Which of 11 crystals of space group Fmm2 that contain aluminium has a Debye temperature of 503.7 K, within 10.0 K? Candidates are calculated one after another with PET-OMat-S, run in UPET 0.3.1. The candidates, with their known mean atomic mass:

| candidate | mean atomic mass (u) |
|---|---|
| Al3BAs2P2 | 37.94 |
| Al6Ag2As3PTe4 | 71.49 |
| Al2Ga2As3P | 56.14 |
| Al6Ag2AsP3Te4 | 65.99 |
| Al2Ni3Cu2Rh | 57.51 |
| TiTaAl9Mo | 47.30 |
| AlCu2Sn3 | 85.03 |
| AlB3As2P2 | 33.90 |
| Al2Ga2Sb3As | 79.20 |
| HfTiTaAl9 | 54.18 |
| Al2NiCu2Rh3 | 68.56 |

Previous results for crystals of space group Fmm2 that contain aluminium indicate that a higher mean atomic mass mostly comes with a lower Debye temperature. Candidates were chosen with this in mind.

For Al2NiCu2Rh3, taken first, the Debye temperature is 358.5 K. Below target, so the next candidate has a lower mean atomic mass: HfTiTaAl9 at 54.18 u, giving 507.6 K. With this, a crystal matching the target of 503.7 K is identified. The search ends here.